Using LDA in Elk, I calculate the Fermi velocity of 14 crystals of two elements one by one until one comes to 11.4 ×10⁵ m/s, within 0.5 ×10⁵ m/s. The following table gives the known mean atomic mass of every candidate.

```
candidate    structure  mean atomic mass (u)
MnTe         NiAs type                    91
LaSe         rock salt                   109
CeTe         CsCl type                   134
ZrC          rock salt                    52
ZrCu         CsCl type                    77
NbAs2           I4/mmm                    81
MnBi         NiAs type                   132
LaS          rock salt                    85
BeAl           WC type                    18
NbGe2           I4/mmm                    79
BeAl         CsCl type                    18
NiO        zinc blende                    37
BeAl              R-3m                    18
CeTe         rock salt                   134
```

Earlier results for crystals of two elements show that those with a higher mean atomic mass mostly have a lower Fermi velocity. I use this to choose the next candidate. The first candidate is CeTe (rock salt), and its Fermi velocity comes out as 1.0 ×10⁵ m/s. I need a higher value, so I go to a crystal with a lower mean atomic mass. For NiO, with 37 u, I get 3.0 ×10⁵ m/s. The result is below the target. I therefore choose BeAl (WC type), with a lower mean atomic mass of 18 u, and get 11.3 ×10⁵ m/s. This is the crystal I was after, which ends the search.